## Selecting from crystals that contain molybdenum by their minimum direct gap

Which of 15 crystals that contain molybdenum has a minimum direct gap of 1.278 eV, within 0.040 eV? We calculate the minimum direct gap for one candidate at a time with LDA in FLEUR. The crystal structures had been relaxed with PBE+D3(BJ) before these calculations. The mean atomic mass needs no new calculation. The values for all candidates are these:

\begin{tabular}{lrr}
\hline
candidate & structure & mean atomic mass (u) \\
\hline
W3MoSe6S2 & Pm & 99 \\
WMoS4 & Pmma & 68 \\
W3MoSe2S6 & Imm2 & 83 \\
WMoTe2Se2 & P-6m2 & 115 \\
WMoSe4 & Pmma & 99 \\
WMo3Se3S5 & P3m1 & 72 \\
W3MoSe4S4 & P-6m2 & 91 \\
MoS2 & R3m & 53 \\
MoSeS & R3m & 69 \\
MoTeSe & Pm & 101 \\
MoSe2 & R3m & 85 \\
WMoS4 & C2/m & 68 \\
MoAsBr & R3m & 84 \\
WMo3S8 & P-6m2 & 61 \\
MoSeS & P-3m1 & 69 \\
\hline
\end{tabular}

Among crystals that contain molybdenum, a higher mean atomic mass has mostly gone together with a smaller minimum direct gap in earlier results. This helps us decide which candidate to try. For the first candidate, MoAsBr, the calculation gives 0.753 eV. That is too low, so next comes a crystal with a lower mean atomic mass: MoS2, whose mean atomic mass is 53 u. It gives 1.770 eV. The value is too high. W3MoSe2S6 has a higher mean atomic mass, namely 83 u, so it comes next, giving 1.174 eV. Drawing a straight line through the last two points, we expect the target at a mean atomic mass of roughly 78 u. WMo3Se3S5, with 72 u, is nearest among those left. Its result is 1.403 eV. No untried candidate has a mean atomic mass between 72 u and 83 u, which is where the results so far and the search rule place the wanted crystal. The search therefore closes here, after four runs, with W3MoSe2S6's 1.174 eV as the closest result.